# Which thickness of a film with (110) faces gives the wanted ionisation energy for GaP (zinc blende)

The ionisation energy of GaP (zinc blende) should come to 5.49 eV, within 0.02 eV. The question is which thickness of a film with (110) faces achieves this. Runs with PBEsol in SIESTA 5.4.2 are used to find out. Relaxation of the structures was done first, with PBE. Only 3.9, 7.8, 11.7 and 15.6 Å can be used. Other settings are not available for runs.

First run: at 15.6 Å, the value is 5.17 eV. No setting lies past the one used first. That first value was too low. The search can therefore move in one direction only. It moves to 7.8 Å, which gives 5.25 eV. The change helped but was not enough. A run further on, at 3.9 Å, gives 5.48 eV. This is within the tolerance. The search ends.